**Pressure needed for a chosen lattice parameter a in NiSb (NiAs type)**

The aim here is to find the pressure at which NiSb (NiAs type) has a lattice parameter a of 3.819 Å, to within 0.007 Å. The runs were done with LDA in SIESTA 5.4.2. Bear in mind that we can only look at 0, 5, 10, 15 and 20 GPa, since those are the settings for which runs can be done here.

The search begins at 0 GPa, which gives 3.894 Å. The value so far is too high. Since pressure usually shortens the lattice parameters, the next setting to try is 5 GPa, which gives 3.853 Å. A straight line through the last two runs reaches the target at about 9.1 GPa. The nearest available setting is 10 GPa, which gives 3.817 Å. That is close enough to the target of 3.819 Å, and the search ends.